**What strain along [11-20] under uniaxial stress brings the density of Zr2SnC (P6_3/mmc) to a target value**

To find the strain along [11-20] under uniaxial stress at which the density of Zr2SnC (P6_3/mmc) comes to 7.22 g/cm³ (within 0.01 g/cm³), I ran r2SCAN calculations in VASP. Runs were only possible at -0.8, 0, +0.8 and +1.6 %, so the answer is limited to those points.

A first run at 0 % yields 7.19 g/cm³. Here the physics helps: stretching a crystal usually lowers its density. With the current value too low, the search moves to -0.8 %, giving 7.22 g/cm³. That is within tolerance of the target, so the search stops here.